The target is a formation energy of −0.256 eV/atom ± 0.004 eV/atom for GeSnTeSe (Amm2). The share of Te replaced by S is varied, and each setting is evaluated with PBEsol in GPAW. The runs are restricted to the settings 0, 33.3, 66.7 and 100 %.

At 66.7 %, the first calculation yielded −0.284 eV/atom. Being below the target, this value calls for a second run to show which way to go. At 0 %, −0.242 eV/atom was obtained.

A linear estimate from the last two results places the target near 22 %. The closest available setting is 33.3 %, which gave −0.254 eV/atom. With this result inside the tolerance, the search was concluded after three runs.

The following table collects every run described in this section, ordered as they were made.

| share replaced (%) | formation energy (eV/atom) |
|---|---|
| 66.7 | −0.284 |
| 0 | −0.242 |
| 33.3 | −0.254 |